### A search over niobium-doped crystals for a given change in volume per atom

The question here is which of 14 niobium-doped crystals has a change in volume per atom of -1.3 %, within 0.1 %. The change in volume per atom is calculated with PET-OMat-S in UPET 0.3.1, one candidate at a time. From earlier calculations, the distance to the site's neighbours of each candidate is already known. Here they are:

| candidate | crystal structure | defect | mean distance to neighbours (Å) |
|---|---|---|---|
| ZrHf | WC type | Nb-doped, −3% biaxial strain in the (0001) plane, cell of 36 atoms | 3.1069 |
| ZrHf2TiO8 | I-4 | Nb-doped, cell of 24 atoms | 1.9756 |
| ZrSiO4 | I4_1/a | Nb-doped, cell of 24 atoms | 2.1997 |
| InGaZnO4 | R3m | Nb-doped, cell of 28 atoms | 1.9811 |
| BiVO4 | I4_1/a | Nb-doped, cell of 24 atoms | 1.8911 |
| HfTaC2 | R-3m | Nb-doped, cell of 28 atoms | 2.2698 |
| BaSrZrHfO6 | I-4 | Nb-doped, cell of 40 atoms | 2.0497 |
| ZrV2 | cubic Laves | Nb-doped, cell of 24 atoms | 3.0374 |
| ZrTiO4 | C2/m | Nb-doped, cell of 36 atoms | 1.9891 |
| ZrTi3O8 | C222 | Nb-doped, cell of 36 atoms | 2.0173 |
| ZrP2 | Pnma | Nb-doped, cell of 24 atoms | 2.6760 |
| Ir | fcc | Nb-doped, cell of 36 atoms | 2.7487 |
| Sr2ZrTiO6 | I4/m | Nb-doped, cell of 40 atoms | 2.0315 |
| TiSiC2 | R3m | Nb-doped, cell of 28 atoms | 2.0546 |

What helps here is that, for niobium-doped crystals, earlier results show a larger distance to the site's neighbours mostly going with a smaller change in volume per atom. I picked candidates on that basis.

The first calculation, for Nb-doped BaSrZrHfO6, gave -0.5 %. The result lies above the target. The next candidate was Nb-doped HfTaC2, with a larger distance to the site's neighbours of 2.2698 Å, and it gave 0.1 %. With Nb-doped HfTaC2, the result went the wrong way, which shows that the distance to the site's neighbours doesn't decide everything. I continued the search. Since the result is above the target, I moved to a larger distance to the site's neighbours and took Nb-doped ZrP2 (2.6760 Å), which gave -1.3 %. That matches the target of -1.3 % within the tolerance, so this is the crystal I was looking for. It took three runs to find it.